### Adjusting biaxial strain in the (0001) plane to reach a chosen mean nearest-neighbour distance in Ga2GeBi2Te7 (P3m1)

This workflow looks for the biaxial strain in the (0001) plane that brings the mean nearest-neighbour distance of Ga2GeBi2Te7 (P3m1) to 2.901 Å, allowing a deviation of 0.002 Å, and answers the question with r2SCAN+rVV10 calculations in VASP. No runs can be made between the listed settings, which are -1.5, -0.75, 0, +0.75 and +1.5 %.

Starting at 0 %, the workflow obtains 2.918 Å. The latest result is too high. The next setting is taken from the side indicated by the fact that stretching a crystal usually moves its atoms apart, so the search proceeds to −0.75 %, where the value is 2.910 Å.

Following a straight line through the previous two runs, the target should lie near −1.59 %. The nearest setting that can be used is −1.5 %, and it yields 2.901 Å. The result is within the tolerance, so the workflow accepts it and stops the search.